Search over share of P replaced by Sb for a target volume per atom in GaP (zinc blende)

The aim is to determine the share of P replaced by Sb for which GaP (zinc blende) attains a volume per atom of 19.869 Å³, within a tolerance of 0.400 Å³. The calculations are carried out in VASP with PBEsol. Calculations are available only at the following settings: 0, 25, 50, 75 and 100 %.

The search begins at 50 %, where the result is 24.064 Å³. As the result exceeds the target and the direction of change is not yet known, a further run follows at 75 %, giving 26.230 Å³. A linear estimate based on the last two results places the target near 2 %. The closest setting that can be used is 0 %, and it yields 20.074 Å³. With this result inside the tolerance, the search is complete after three runs.

The table that follows gathers all of the runs described above, in their original order.

```
share replaced (%)  volume per atom (Å³)
50                                24.064
75                                26.230
0                                 20.074
```